## Which biaxial strain in the (001) plane gives AlCoRu (Cmcm) the maximum atomic spin moment we want?

The task is to find the biaxial strain in the (001) plane at which AlCoRu (Cmcm) has a maximum atomic spin moment of 1.601 μB, within 0.006 μB. I use PBEsol in GPAW 26.7.0 for the calculations. Keep in mind that the calculations cover just 0, +1, +2 and +3 %. Values in between were not computed.

The first calculation is at 0 %. It gives 1.518 μB. Because the first setting was already the last one available in its direction, a value that is too low leaves me with one side to search. I pick +1 % and obtain 1.560 μB. A straight line through the last two runs reaches the target at about +2.0 %. The nearest setting available is +2 %, and it gives 1.602 μB. The result lies within the tolerance, so I am done after three runs.